## What pressure gives MgAl2C2 (P-3m1) the minimum direct gap we are after

The question was at which pressure the minimum direct gap of MgAl2C2 (P-3m1) reaches 3.86 eV, to within 0.01 eV. I've tried to answer it with HSE06@PBE calculations in GPAW 26.7.0. These calculations start from structures relaxed earlier with PBEsol. I should mention that I'm limited to 0, 2, 4 and 8 GPa, and runs at any other setting aren't possible.

I started at 0 GPa, which gave 3.84 eV.

The opening run took the setting at one limit of the range and fell short. Every remaining candidate therefore lay on one side, and 2 GPa came next, giving 3.86 eV. That falls within the tolerance, so no further runs were needed.